## Screening crystals that contain selenium for a set value of minimum direct gap

Which of 15 crystals that contain selenium has a minimum direct gap of 2.530 eV, within 0.100 eV? The minimum direct gap is calculated with GLLB-SC in GPAW, one candidate at a time. The crystal structures were relaxed beforehand with PBEsol. Listed below is the mean atomic mass, already available, for each candidate.

| candidate | mean atomic mass (u) |
|---|---|
| ZnBeTeSe (P3m1) | 70 |
| KYSe2 (R-3m) | 71 |
| Zn3CdSe3S (R3m) | 72 |
| Mg2Cd4Te3Se3 (P3m1) | 93 |
| Mg4TeSe3 (P3m1) | 58 |
| Hg3PbTe2Se2 (Cm) | 153 |
| MgZn5Se6 (P3m1) | 69 |
| ZnHgSeS (P3m1) | 94 |
| MgCd2SeS2 (I-4m2) | 65 |
| TaCu3Se4 (P-43m) | 86 |
| Cd2HgSeS2 (I-4m2) | 95 |
| Zn3CdSeS3 (Pm) | 60 |
| ZnCd5SeS5 (P2) | 72 |
| CsRb3Se6 (Cm) | 86 |
| CdSe (wurtzite) | 96 |

For crystals that contain selenium, earlier results indicate that the minimum direct gap is mostly smaller where the mean atomic mass is higher. This serves as a guide.

The search starts with CsRb3Se6, which gives 1.805 eV. This is too low, so a crystal with a lower mean atomic mass is next: MgZn5Se6, with 69 u. It gives 2.536 eV. This crystal fulfils the condition. The search ends after two runs.